At which strain along [100] under uniaxial stress does HfTi3Si4 (Pmmm) reach a volume per atom of 15.14 Å³, within 0.01 Å³? I worked this out with r2SCAN calculations in VASP 6.6.1. The setup allows runs at -3, -2, -1 and 0 %, but not at any other setting.

At 0 %, the first result was 15.17 Å³. With the current value too high, and given that stretching a crystal usually gives it more volume, the sensible next step was -2 %. It produced 15.09 Å³. From a linear estimate through the last two runs, the target should be at about -0.7 %. At -1 %, the nearest available setting, the result was 15.14 Å³. This lands close enough to the target of 15.14 Å³, and the search ended after three runs.

I have put every run mentioned above into the table below, listed in the order they were carried out.

```
strain (%)  volume per atom (Å³)
0                          15.17
-2                         15.09
-1                         15.14
```